The transverse speed of sound of 15 crystals of space group R32 is calculated one candidate after another with SevenNet-0 in SevenNet, until one is within 0.1 km/s of 2.5 km/s. Values of the mean nearest-neighbour distance from earlier calculations are available for the candidates and are summarised below.

| candidate | mean nearest-neighbour distance (Å) |
|---|---|
| Co5Pd | 2.496 |
| Ba3Cd3SiGe2 | 3.013 |
| Co2Ru3Mo3 | 2.462 |
| ScGaO3 | 2.017 |
| AlInO3 | 1.991 |
| CdSnO3 | 2.141 |
| Al2GaInO6 | 1.947 |
| RbZn2BBr2O3 | 1.985 |
| NaLi3Ta4O12 | 2.018 |
| CdSnS3 | 2.584 |
| YAlO3 | 2.026 |
| HfTi2N3 | 2.151 |
| ScIn3O6 | 2.131 |
| ScAl3O6 | 1.921 |
| ScInO3 | 2.121 |

Among crystals of space group R32, a larger mean nearest-neighbour distance has mostly gone together with a lower transverse speed of sound in earlier results, and the choice was made accordingly.

1. The first candidate is ScGaO3, with a transverse speed of sound of 3.9 km/s.
2. Since the value is too high, the next candidate should have a larger mean nearest-neighbour distance. Co2Ru3Mo3 (2.462 Å) is chosen and gives 2.4 km/s.

The result matches the target of 2.5 km/s, so this is the crystal sought. The search took two runs.